The following question is considered: at which strain along [001] under uniaxial stress is a Debye temperature of 685.32 K obtained for Sc2InN3 (I4/mmm), within 1.00 K? It is answered by calculations with PBEsol in Quantum ESPRESSO 7.5. The settings open to calculation are restricted to -2.4, -1.2, 0, +1.2 and +2.4 %.

The search is begun at 0 %, where 691.00 K is obtained. This exceeds the target, but one run alone does not reveal how the value responds to the setting. A second run at −1.2 % gives 695.39 K.

A straight line drawn through the last two points meets the target at about +1.6 %. The next run is carried out at the nearest available setting, +1.2 %, with the result 685.46 K. Since this falls within the tolerance, the search is complete, three runs having been made.